**Searching crystals of four elements for a target density**

In this example we had 10 crystals of four elements and wanted to find one with a density of 5.15 g/cm³, within 0.06 g/cm³. We calculated the density with B3PW91 in VASP 6.6.1, one candidate at a time. We already had the mean atomic mass of all candidates, as shown in the table below.

```
candidate   structure  mean atomic mass (u)
ZnAg2SnS4       I-42m                  66.0
Cu2ZnSnSe4      I-42m                  78.4
ZnCd3Se3S        Amm2                  83.9
HfZnCu2Se4      I-42m                  85.9
ScCdSbS           R3m                  77.8
AlCd2CuSe4        I-4                  78.9
AlCuHg2Se4        I-4                 100.9
Cu2ZnSnS4       I-42m                  54.9
InCdSbS           R3m                  95.3
ZnCd3Te3S        Amm2                 102.2
```

Our choice was guided by earlier results for crystals of four elements. In those, a higher mean atomic mass had mostly come with a higher density.

1. As the first candidate we took AlCuHg2Se4. The result was 6.55 g/cm³.
2. This was too high, so next we chose a crystal with a lower mean atomic mass: ZnAg2SnS4, whose mean atomic mass is 66.0 u. It gave 4.70 g/cm³.
3. The last two results defined a straight line, which met the target at a mean atomic mass of about 74.5 u. We chose ScCdSbS (77.8 u) as the closest match and obtained 4.22 g/cm³.
4. Against the rule of thumb, ScCdSbS took us further from the target. This showed that the mean atomic mass alone did not decide the result, and the search went on. Since the value was too low, the next candidate needed a higher mean atomic mass. We took InCdSbS (95.3 u), which gave 5.17 g/cm³.

The value lay within the tolerance, so this crystal was the one, and the search was complete after four runs.